## Finding a crystal with a chosen minimum optical phonon frequency among crystals with the half-Heusler structure

The aim is to find which of 9 crystals with the half-Heusler structure has a minimum optical phonon frequency of 86 cm⁻¹, within 5 cm⁻¹. The minimum optical phonon frequency is calculated for one candidate at a time with PET-OMat-S in UPET 0.3.1. The volume per atom of each candidate is known from earlier calculations and is listed in the table below.

| candidate | volume per atom (Å³) |
|---|---|
| TaCoSn | 17.7 |
| LiCdN | 13.1 |
| MgInSb | 29.8 |
| MgCuN | 11.3 |
| MnCuSb | 19.0 |
| HfNiPb | 19.9 |
| LaNiBi | 25.5 |
| NiCuSi | 13.3 |
| YPtSb | 24.1 |

The choice was guided by earlier results for crystals with the half-Heusler structure, among which those with a larger volume per atom mostly have a lower minimum optical phonon frequency. We start with NiCuSi, which gives a minimum optical phonon frequency of 219 cm⁻¹. The value lies above the target. The next candidate, LaNiBi, has a larger volume per atom of 25.5 Å³ and gives 115 cm⁻¹. A straight line through the last two results suggests a volume per atom near 28.9 Å³. Of those remaining, MgInSb (29.8 Å³) is closest, and it gives 85 cm⁻¹. The search stopped here, since this crystal gives the required value within the tolerance.